The question was at which biaxial strain in the (0001) plane the electronic permittivity of SiC (P3m1) would come to 7.157, with a tolerance of 0.010. Calculations with PBEsol in the unnamed plane-wave code were used to answer it. Runs were limited to -2.4, -1.2, 0, +1.2 and +2.4 %, and the answer was sought among these settings only.

At +2.4 %, the first calculation gave 7.323. The first result, obtained at the end of the available range, was too high. Only one direction was left to search, and +1.2 % was tried next. It gave 7.254. The last two runs, joined by a straight line, pointed to about −0.5 %. The next run was therefore made at 0 %, the nearest available setting, and gave 7.198. Drawing a straight line through the last two results gave about −0.9 % for the target. The run at −1.2 %, the nearest possible setting, gave 7.155. This was close enough to the target, and we stopped the search at that point.